We are looking for a crystal among 15 crystals that contain sulfur with a minimum direct gap of 0.60 eV, give or take 0.08 eV. Each candidate is calculated in turn with PW91 in GPAW 26.7.0.

The mean atomic mass is already known for every candidate, as listed below.

| candidate | mean atomic mass (u) |
|---|---|
| BaMgS2 (R-3m) | 56.4 |
| ZnHgSiS4 (I-4) | 60.3 |
| TiTl2As2S6 (P-3) | 72.6 |
| NaNbS2 (P6_3/mmc) | 45.0 |
| Cd2SeS (P3m1) | 84.0 |
| Zn4TeSeS2 (P3m1) | 66.5 |
| Mg4TeSeS2 (P3m1) | 46.0 |
| K4SnS4 (P-43m) | 44.8 |
| Zr3HfS8 (P-4m2) | 59.1 |
| CsLi3S2 (P-3m1) | 36.3 |
| ZnCd3S4 (P3m1) | 66.4 |
| K5AgS3 (P-62m) | 44.4 |
| ZrS2 (P4_2/nmc) | 51.8 |
| Pb2TeS (R-3m) | 143.5 |
| Zn2SeS (R3m) | 60.4 |

The choice is guided by a trend seen in earlier results for crystals that contain sulfur: the ones with a higher mean atomic mass mostly have a smaller minimum direct gap.

Starting with TiTl2As2S6, we get 1.03 eV.

That is too high. The next candidate, Cd2SeS, has a higher mean atomic mass (84.0 u) and gives 0.65 eV.

The result falls inside the tolerance, so this crystal is the one we were after.